NbMo2CN2 (P-6m2): solving for the biaxial strain in the (11-20) plane at a wanted mean nearest-neighbour distance

Target: mean nearest-neighbour distance of NbMo2CN2 (P-6m2) equal to 2.191 Å within 0.001 Å, varying biaxial strain in the (11-20) plane. Method PET-OMat-S, code UPET 0.3.1. The setting can only take the values -1, -0.5, 0, +0.5 and +1 %.

Starting at +0.5 % gives 2.204 Å.

Current result: too high. Stretching a crystal usually moves its atoms apart, so the correction points one way, and 0 % is the next run. It gives 2.200 Å.

The last two runs, joined by a straight line, reach the target at roughly −1.13 %. At −1 %, the nearest possible setting, the result is 2.182 Å.

From a linear estimate the target lies at about −0.50 %, so next is −0.5 %, the closest available. It gives 2.191 Å.

This meets the target within the tolerance. Total: four runs.